Finding the biaxial strain in the (0001) plane that gives Na3Sb (P6_3/mmc) the wanted mean nearest-neighbour distance

I want to find the biaxial strain in the (0001) plane at which Na3Sb (P6_3/mmc) has a mean nearest-neighbour distance of 3.113 Å, to within 0.003 Å. The runs use r2SCAN in VASP. Runs are possible only at the following settings: -2, -1, 0, +1 and +2 %.

Starting at −2 %, the calculation gives 3.086 Å.

The value so far is too low. Since stretching a crystal usually moves its atoms apart, the next run moves to 0 %, which gives 3.111 Å.

This lies within the tolerance of the target, so the search ends here.